# Selection of a crystal from films with (11-20) faces by its surface energy

The search is for a crystal among 11 films with (11-20) faces whose surface energy is 0.17 J/m² within 0.02 J/m². Calculations with PET-OMat-S in UPET 0.3.1 are done for one candidate at a time.

From earlier calculations, mean nearest-neighbour distance is available for every candidate and is given in the table below.

| candidate | crystal structure | film | mean nearest-neighbour distance (Å) |
|---|---|---|---|
| Al2SbAs(11-20) | R3m | 8.5 Å | 2.5178 |
| LuSi2(11-20) | P6/mmm | 6.1 Å | 2.5635 |
| AlGa2B2P5(11-20) | R3m | 3.6 Å | 2.0821 |
| CdTe(11-20) | wurtzite | 7.0 Å | 2.8119 |
| La2MgTiO6(11-20) | R-3 | 11.1 Å | 2.0391 |
| LiNbO3(11-20) | R3c | 5.1 Å | 1.8749 |
| Si2PbC3(11-20) | P3m1 | 4.9 Å | 1.8607 |
| CaLi4MgSi2(11-20) | R3m | 11.2 Å | 2.5979 |
| Sc2SeC(11-20) | R3m | 5.6 Å | 2.2270 |
| In3AsPN(11-20) | P3m1 | 6.0 Å | 2.3701 |
| Cd3SeS2(11-20) | P3m1 | 8.5 Å | 2.5344 |

Previous results on films with (11-20) faces were used as a guide. For these, a larger mean nearest-neighbour distance has mostly been accompanied by a lower surface energy.

Starting with CaLi4MgSi2(11-20), a value of 0.71 J/m² is found.

The value is too high. A candidate with a larger mean nearest-neighbour distance, CdTe(11-20) at 2.8119 Å, was calculated next and yields 0.18 J/m².

With the target of 0.17 J/m² matched within tolerance, the search ends at this crystal after two runs.